Sought: the strain along a shortest lattice vector under uniaxial stress at which Sb2S3 (single layer) has a minimum direct gap of 1.48 eV, within 0.01 eV. Calculations with TPSS in VASP 6.6.1. Structures were relaxed beforehand with r2SCAN. Calculations can be run at -1.6, -0.8, 0, +0.8 and +1.6 % and at no other settings.

The first run, at -1.6 %, gives 1.71 eV.

With the value from the extreme setting too high, the search moves inward to 0 %, which gives 1.62 eV.

The last two runs, joined by a straight line, put the target near +2.49 %. At +1.6 %, the closest setting available: 1.48 eV.

That matches 1.48 eV within tolerance, and the search stops here, after three runs.

Below are all runs, in the order they were made.

\begin{tabular}{lr}
\hline
strain (\%) & minimum direct gap (eV) \\
\hline
-1.6 & 1.71 \\
0 & 1.62 \\
1.6 & 1.48 \\
\hline
\end{tabular}